## Finding the biaxial strain in the (0001) plane that gives WSe2 (P6_3/mmc) a chosen density

The target is a density of 10.19 g/cm³ for WSe2 (P6_3/mmc), with a tolerance of 0.03 g/cm³. Runs with GFN1-xTB in tblite 0.8.0 are made at different values of the biaxial strain in the (0001) plane until it is met. Runs can be carried out at -3, -2, -1 and 0 %, and at no other setting.

The initial run is made at 0 % and gives 10.04 g/cm³. So far the value is too low. The relevant fact is that stretching a crystal usually lowers its density. Accordingly, -1 % is tried next. Its result is 10.21 g/cm³.

This lies within the tolerance of the target, and the search ends. An interpolation between the runs places the exact value of 10.19 g/cm³ near -0.88 %.